# Picking a crystal by its maximum zone-centre phonon frequency without LO shift from crystals that contain copper

Our task is to find, among 11 crystals that contain copper, a crystal whose maximum zone-centre phonon frequency without LO shift is 120 cm⁻¹, within 20 cm⁻¹. We use r2SCAN in the unnamed plane-wave code and calculate one candidate after another.

From earlier calculations we already know the mean nearest-neighbour distance of each candidate. Here they are:

| candidate | mean nearest-neighbour distance (Å) |
|---|---|
| AlCu2W (P4/mmm) | 2.5491 |
| GaCuAg (P3m1) | 2.6128 |
| Al3CuPt (P3m1) | 2.4778 |
| Tl2CuAuO2 (C2/m) | 2.0911 |
| In2Cu (CdI2 type) | 2.7061 |
| Cu2GeS3 (Imm2) | 2.2471 |
| Cu2SiS3 (Cmc2_1) | 2.1716 |
| CuIr (P4/mmm) | 2.6386 |
| Cu3N (ReO3 type) | 1.8934 |
| Cs2InCuI6 (Fm-3m) | 3.1280 |
| Cu3Pt2 (P-3m1) | 2.4719 |

Earlier results tell us something useful about crystals that contain copper: when the mean nearest-neighbour distance is larger, the maximum zone-centre phonon frequency without LO shift is mostly lower. This guides which candidate we pick.

We start with Cu3N. Its maximum zone-centre phonon frequency without LO shift comes out as 668 cm⁻¹.

We are above the target, which points to a larger mean nearest-neighbour distance. The next candidate is In2Cu, with a mean nearest-neighbour distance of 2.7061 Å, and it gives 174 cm⁻¹.

Too high. So we look for a larger mean nearest-neighbour distance and choose Cs2InCuI6, at 3.1280 Å. Its result is 123 cm⁻¹.

That is the crystal we wanted. The search ends here.